## Which of the crystals of three elements has the wanted linear thermal expansion coefficient at 300 K

Target: a linear thermal expansion coefficient at 300 K of 40.5 ×10⁻⁶/K, within 0.6 ×10⁻⁶/K. The candidates are 11 crystals of three elements. We run PBEsol calculations in VASP, one crystal after another. We already have bulk moduli for all candidates from earlier calculations. They are listed below.

| candidate | structure | bulk modulus (GPa) |
|---|---|---|
| K2BrCl | P4/mmm | 17 |
| Cu4I3Br | P-43m | 50 |
| In3P2N | P3m1 | 77 |
| CsLuS2 | R-3m | 48 |
| Ca2MgPd2 | Immm | 60 |
| MgAuSb | half-Heusler | 80 |
| AlBN2 | Cm | 263 |
| BaNaP | P-62m | 36 |
| CdHg2S3 | I-4m2 | 61 |
| Hf2TiN3 | P-3m1 | 285 |
| Mg2ZnTe3 | I-4m2 | 40 |

In earlier results for crystals of three elements, candidates whose bulk modulus is higher mostly have a linear thermal expansion coefficient at 300 K that is smaller. We rely on this when choosing. Candidate 1 is CdHg2S3. It gives 3.0 ×10⁻⁶/K. Below target. The next choice is BaNaP, with a lower bulk modulus of 36 GPa. Its result is 18.3 ×10⁻⁶/K. This is too low. So we pick a crystal with a lower bulk modulus: K2BrCl, at 17 GPa. It gives 40.4 ×10⁻⁶/K. This is the crystal the search was after. It took three runs to find it.